**Finding the strain along [1-100] under uniaxial stress that gives ScAlO3 (R3c) the wanted minimum direct gap**

This memo describes a search for the strain along [1-100] under uniaxial stress at which ScAlO3 (R3c) has a minimum direct gap of 4.83 eV, within 0.01 eV. Each run is a calculation with PBEsol in the unnamed plane-wave code. The available settings are limited to -1, 0, +1 and +2 %, and no runs are possible between or beyond them.

A first run at 0 % gives 4.86 eV.

That is above the target, but one point does not tell which way to go. A run at +1 % gives 4.83 eV. This meets the tolerance, and no further runs are needed.